**Finding the share of Ni replaced by Co that gives LaZnNi4 (P-6m2) a target maximum atomic spin moment**

The question is at which share of Ni replaced by Co the maximum atomic spin moment of LaZnNi4 (P-6m2) reaches 1.238 μB, within 0.010 μB. I approached it with PBE calculations in SIESTA. The crystal structures had been relaxed with PBEsol before these calculations. Please keep in mind that only 12.5, 50, 75 and 100 % can be computed. Intermediate settings are not accessible.

At 50 %, the calculation gives 1.165 μB. Because the result is too low and the trend is not yet known, I ran a second calculation at 12.5 %. The result was 1.099 μB. A straight line through the last two runs reaches the target at about 91 %. The nearest available setting is 100 %, which gave 1.313 μB. Linearly, the target would be reached at about 69 %. The nearest setting available is 75 %, and it yields 1.242 μB. With the result inside the tolerance, the search stops at this point.